Calculations with PET-OMat-S in UPET are used to determine the biaxial strain in the (001) plane at which the density of ZrTiO4 (P2/c) comes to 4.240 g/cm³, within a tolerance of 0.006 g/cm³. In answering it, we can draw only on calculations at -2.4, -1.2, 0, +1.2 and +2.4 %, the settings at which runs are possible.

The first run, at 0 %, gives 4.273 g/cm³. The result up to this point is too high. It is known that stretching a crystal usually lowers its density, so the setting has to be shifted accordingly, and with +1.2 % the calculation gives 4.242 g/cm³. Since this is within the tolerance, no further runs are needed, and the search ends after two runs.